Picking one of the crystals that contain hydrogen by its maximum zone-centre phonon frequency without LO shift

Among 13 crystals that contain hydrogen, which one has a maximum zone-centre phonon frequency without LO shift close to 1737.43 cm⁻¹? We accept anything within 40.00 cm⁻¹. Each run is a PBEsol calculation in GPAW.

From earlier calculations, we already know the mean nearest-neighbour distance of each candidate. Here they are.

| candidate | structure | mean nearest-neighbour distance (Å) |
|---|---|---|
| BaYSiH | P-6m2 | 2.585 |
| BaCuH3 | cubic perovskite | 2.095 |
| ScH2F | P4/mmm | 1.952 |
| LiAlH4 | I4_1/a | 1.717 |
| LuH2 | fluorite | 2.146 |
| RbH | rock salt | 2.959 |
| ZrTiH2 | Pmmm | 1.904 |
| MgInHC | P4/mmm | 2.196 |
| MnInH3 | R3m | 1.840 |
| NaH | P6_3/mmc | 2.274 |
| CaMgFeH6 | F-43m | 1.750 |
| CsNaH2 | R-3m | 2.682 |
| TiH2 | I4/mmm | 1.895 |

Earlier results for crystals that contain hydrogen show a trend. Those with a larger mean nearest-neighbour distance mostly have a lower maximum zone-centre phonon frequency without LO shift. We use this to guide the choice.

We calculate MnInH3 first and get 1276.97 cm⁻¹. Too low. We move to LiAlH4, whose mean nearest-neighbour distance is smaller at 1.717 Å. That gives 1715.20 cm⁻¹. This is close enough to 1737.43 cm⁻¹. So this crystal is the one we wanted.